Calculations with PBE in CP2K 2026.2 determine at which strain along [001] under uniaxial stress the minimum direct gap of WSnO5 (Pmn2_1) reaches 0.930 eV, to within 0.007 eV. The crystal structures were relaxed beforehand with PBEsol. Calculations are available only at -3.6, -2.4, -1.2 and 0 %.

At 0 %, the first run yields 0.975 eV. Starting from an end of the range gave a value that was too high. All remaining settings lie on one side, and -2.4 % is next. The result is 0.880 eV. Drawing a straight line through the last two points puts the target near -1.1 %. At -1.2 %, the nearest available setting, the value is 0.930 eV. The value falls within the tolerance, and no further runs are needed.